The target is a density of 2.740 g/cm³ for Ca3SiO (Imma), within 0.008 g/cm³. To find the biaxial strain in the (001) plane that gives it, runs with PET-OMAD-S in UPET were made. For this search, the permitted settings are -2, -1, 0, +1 and +2 % and no others.

The search begins at 0 %, which gives 2.698 g/cm³. Because stretching a crystal usually lowers its density, a value that is too low calls for a move toward -1 %. The run there gives 2.739 g/cm³. The target of 2.740 g/cm³ is met within the tolerance, and no further runs are needed.